Searching over the pressure for a wanted band gap of AlBN2 (P-3m1)

For AlBN2 (P-3m1), we want to find the pressure at which the band gap comes to 3.27 eV, within 0.04 eV. We answer this with calculations using HSE06@PBE in GPAW 26.7.0. These calculations did not relax the structures themselves. The structures had already been relaxed with PBE+D3(BJ). To answer this, we work with a short list of settings: 0, 1.5, 3, 4.5 and 6 GPa. No other settings can be used for the runs.

We begin at 0 GPa. This first run gives 3.56 eV. With 1.5 GPa, the next run gives 3.27 eV. We chose this setting because the first run, made at one end of the range, gave a value that was too high, which leaves only the settings on one side. We have reached 3.27 eV within the tolerance, and the search ends here.